Finding the strain along [100] under uniaxial stress at which CsReN2F2 (C2/c) reaches a target transverse strain

To find the strain along [100] under uniaxial stress that gives CsReN2F2 (C2/c) a transverse strain of -0.38 % (within 0.04 %), I ran a series of PBEsol calculations in VASP. The set of settings is fixed at -2, -1, +1 and +2 %, and runs outside that set are not possible.

The first calculation is at +1 % and yields -0.18 %. So far the result is too high, and because a crystal that is stretched in one direction usually shrinks across it, the search moves to +2 %. That run gives -0.38 %. This result is close enough to -0.38 %, and the search ends after two runs.